Which of 14 crystals of two elements reaches an effective electron mass of 1.24 mₑ, within 0.03 mₑ? PBEsol calculations in ABINIT test one candidate at a time. Each candidate's minimum direct gap, taken from earlier calculations:

| candidate | minimum direct gap (eV) |
|---|---|
| AgBr (rock salt) | 2.6 |
| AgCl (rock salt) | 3.1 |
| AlN (rock salt) | 5.7 |
| Li3As (P6_3/mmc) | 1.8 |
| Mg3P2 (P-3m1) | 1.8 |
| HfO2 (P2_1/c) | 4.0 |
| ZnS (wurtzite) | 2.1 |
| HfO2 (rutile) | 4.0 |
| KO (P6_3/mmc) | 2.2 |
| SrTe (rock salt) | 2.3 |
| GeO2 (Ima2) | 3.8 |
| ZrO2 (fluorite) | 3.8 |
| ZrC (zinc blende) | 0.5 |
| SiC (wurtzite) | 3.9 |

Earlier results for crystals of two elements show that a larger minimum direct gap mostly goes with a larger effective electron mass, which guides the choice.

First candidate: ZrC, with an effective electron mass of 0.32 mₑ. The result is too low. Next comes HfO2 (P2_1/c), whose minimum direct gap is larger (4.0 eV). It gives 1.26 mₑ. This crystal is the one the search was looking for.